### Finding the pressure at which CoGe2 (Cmce) reaches a target lattice parameter a

At which pressure does the lattice parameter a of CoGe2 (Cmce) come to 10.5798 Å, within 0.0090 Å? This was determined from LDA calculations in CP2K. Only the settings 0, 2, 4 and 8 GPa are accessible in the present set of runs.

A first calculation at 0 GPa results in 10.6693 Å. At this stage the result was too high. It is known that pressure usually shortens the lattice parameters, so 2 GPa was chosen next, giving 10.6211 Å. A straight line through the last two runs reaches the target at about 3.7 GPa. The nearest available setting, 4 GPa, gives 10.5759 Å. No further settings were tried, as this value falls within the tolerance. The search thus required three runs.